**The mean nearest-neighbour distance of Ba2ZrSnO6 (Fm-3m) as a function of the pressure**

Using the unnamed code with PBEsol, we search for the pressure at which the mean nearest-neighbour distance of Ba2ZrSnO6 (Fm-3m) comes to 2.236 Å within 0.001 Å. We can run calculations at 0, 1.5, 3 and 4.5 GPa, and at no other settings.

The search begins at 0 GPa, with a result of 2.242 Å. It is well established that pressure usually brings the atoms closer together. With the current value too high, the sensible next choice is 3 GPa, and it yields 2.228 Å. A straight line through the last two runs reaches the target at about 1.3 GPa. The nearest available setting is 1.5 GPa, which gives 2.235 Å. Since this lies within the tolerance, no further runs are needed.